Determination of the thickness of a film with (110) faces at which BP (zinc blende) attains a target band gap

The thickness of a film with (110) faces at which the band gap of BP (zinc blende) reaches 0.896 eV, within 0.010 eV, was sought by calculations at the r2SCAN+D3(BJ) level with VASP 6.6.1. All structures had been relaxed previously, using PBEsol. The accessible settings are restricted to 6.4, 9.6, 12.8 and 16 Å, and no runs are possible at any other value.

A first calculation was made at 16 Å, yielding 0.632 eV. A value below the target was obtained in the first run, which used a setting at one end of the range. The search is therefore continued on the one remaining side, with 9.6 Å. The result is 0.752 eV. The previous change proved too small. Proceeding in the same direction, a run at 6.4 Å was carried out and yielded 0.896 eV. This lies within the tolerance, and the search is ended.

The complete sequence of runs is given in the following table.

| thickness (Å) | band gap (eV) |
|---|---|
| 16 | 0.632 |
| 9.6 | 0.752 |
| 6.4 | 0.896 |